CdPbS2 (Cm): finding the pressure that gives a chosen lattice parameter b

This section determines the pressure at which CdPbS2 (Cm) attains a lattice parameter b of 3.8923 Å, with a tolerance of 0.0030 Å. All runs use r2SCAN+rVV10 in VASP 6.6.1. Runs are possible at 0, 0.5, 1 and 1.5 GPa and at no other setting.

We begin at 0 GPa. The result is 3.9268 Å. The current value is too high. Since pressure usually shortens the lattice parameters, the setting should move accordingly. The next run uses 1 GPa. Its value is 3.8994 Å. The direction was right, but the step was too short. At 1.5 GPa, further along, the value is 3.8868 Å. The search ends without a setting that meets the tolerance. The target of 3.8923 Å is bracketed by the results for 1 GPa and 1.5 GPa, which are neighbours. Of these, 1.5 GPa comes closest, with 3.8868 Å. Between the two results, a straight line meets the target near 1.28 GPa.